Find, with HSE06@PBE in GPAW 26.7.0, the thickness of a hydrogen-capped film with (11-20) faces that gives SiGe (wurtzite) a band gap of 2.327 eV within 0.050 eV. The crystal structures were relaxed beforehand with r2SCAN. The available settings are 5.9, 7.9, 9.9 and 11.9 Å, and no others.

The run at 9.9 Å comes out at 1.932 eV. Too low, so a probe at 7.9 Å follows and gives 2.325 eV. The target of 2.327 eV is met within the tolerance, and the search stops here.